Task: find the biaxial strain in the (0001) plane at which the mean nearest-neighbour distance of TiSiC2 (P6_3mc) reached 1.9338 Å, within 0.0009 Å. Calculations were run with PBE in VASP. Runs were possible only at -2, -1, 0, +1 and +2 %.

Started at 0 %. Result: 1.9254 Å. Since the value was too low and stretching a crystal usually moves its atoms apart, the setting was moved to +2 %. That run gave 1.9339 Å. Target reached at +2 % with 1.9339 Å, after two runs. Between the runs, interpolation gave about +1.98 % as the setting for exactly 1.9338 Å.